**Which biaxial strain in the (0001) plane gives LuYO3 (P3m1) the wanted minimum direct gap**

This search looks for the biaxial strain in the (0001) plane that gives LuYO3 (P3m1) a minimum direct gap of 3.88 eV, within 0.01 eV. Each run is a calculation with PBEsol in FLEUR MaX-R8.1. The atomic positions and cells come from an earlier relaxation with PBE. The calculations could be run only at -3, -1.5, 0, +1.5 and +3 %.

We start at 0 %. The result is 3.93 eV.

So far the value is too high. To learn which way to move, we also run at −3 %. That gives 4.06 eV.

Following a straight line through the last two points leads to about +1.2 %. The nearest setting on offer is +1.5 %, and it yields 3.88 eV.

This result is close enough to the target of 3.88 eV. The search is over after three runs.